We have 12 crystals that contain fluorine and want the one whose minimum direct gap is 3.5 eV, give or take 0.2 eV. Each candidate is calculated separately with r2SCAN+rVV10 in VASP. The crystal structures were relaxed beforehand with PBE+D3(BJ), not with the method used for these values.

The mean atomic mass is already known for every candidate, as listed below.

| candidate | structure | mean atomic mass (u) |
|---|---|---|
| LuAgPF | R3m | 83.2 |
| TaAsF8 | Cmmm | 40.8 |
| NbF5 | I4/m | 31.3 |
| Na4SrSe2F2 | P4/mmm | 41.7 |
| GaAuF4 | Cmmm | 57.1 |
| GeSnF8 | C2/m | 34.3 |
| BiF5 | I4/m | 50.7 |
| HgF2 | rutile | 79.5 |
| GaH4NF4 | I4/mcm | 16.4 |
| AlH4NF4 | I4/mcm | 12.1 |
| Ca2CdSnF8 | P4mm | 38.6 |
| Rb4SrSe2F2 | P4/mmm | 69.5 |

A rule of thumb from earlier work on crystals that contain fluorine: where the mean atomic mass is higher, the minimum direct gap is mostly smaller. This guides the choice here.

1. The calculation for BiF5, the first candidate, gives 2.6 eV.
2. The result is below the target, so I moved to a crystal with a lower mean atomic mass, namely TaAsF8 (40.8 u). That gives 3.1 eV.
3. The linear estimate through the last two runs is a mean atomic mass near 32.9 u. The best match left is GeSnF8, with 34.3 u, giving 4.5 eV.
4. A straight line through the last two results puts the target at a mean atomic mass of about 38.9 u. Of the remaining candidates, Ca2CdSnF8 comes nearest (38.6 u), and it gives 3.5 eV.

So this crystal is the one, found after four runs.